Calculations with PBE in VASP are used to find the biaxial strain in the (0001) plane at which the band gap of AlBN2 (P3m1) comes to 3.758 eV, to within 0.040 eV. Calculations are available only at -3.6, -2.4, -1.2 and 0 %.

A first calculation at 0 % yields 4.242 eV. A value that is too high at the very edge of the range leaves only one direction open. Accordingly, −1.2 % is tried next, with a result of 4.064 eV. On a linear estimate from the last two points, the target would be met at about −3.3 %. A run at −3.6 %, the nearest setting available, gives 3.642 eV. A straight line through the last two runs reaches the target at about −2.9 %. The nearest available setting lies at −2.4 %, where the result is 3.864 eV. No available setting meets the target. The results for the adjacent settings −3.6 % and −2.4 % bracket 3.758 eV, yet both fall outside the tolerance. The nearest result is that of −2.4 %, namely 3.864 eV, and a straight line between the two results reaches the target at roughly −3.0 %.